For AlCu2Ag (F-43m), the pressure required to bring the lattice parameter a to 6.0346 Å, within 0.0050 Å, was established by a series of PBE calculations with Quantum ESPRESSO 7.5. Runs can be performed only at the settings 0, 1.5, 3 and 6 GPa, and no intermediate values are accessible.

The first calculation, performed at 0 GPa, yielded 6.0855 Å.
The value obtained so far was too high. Since pressure usually shortens the lattice parameters, the search moved to 3 GPa, which gave 6.0365 Å.
This is within the tolerance, and the search was therefore ended.